Question: which share of Si replaced by Ge brings the volume per atom of Si3SnO8 (C2/m) to 10.1 Å³, within 0.1 Å³? Method: PBEsol in VASP 6.6.1. Runs are available only at 0, 33.3, 66.7 and 100 %.

The first calculation is done at 33.3 %. It gives 9.2 Å³. The result is too low. With only one point, the direction is unknown. A second run at 100 % gives 10.1 Å³. The result meets the target within the tolerance. No further runs are needed.